At which pressure does the density of TiSiO4 (I4_1md) reach 4.20 g/cm³, within 0.01 g/cm³? Calculations with rigid-ion Morse in LAMMPS should answer this. The choice is limited to 0, 1.5, 3, 4.5 and 6 GPa. Settings in between can't be run.

The first run, at 0 GPa, gives 4.11 g/cm³. We are too low at the moment. Since pressure raises the density, 3 GPa is the sensible next step. It comes out at 4.16 g/cm³. The last two runs, joined by a straight line, point to about 5.4 GPa. So the next run is at 6 GPa, the nearest setting available, and it gives 4.20 g/cm³. Good enough. The search is finished.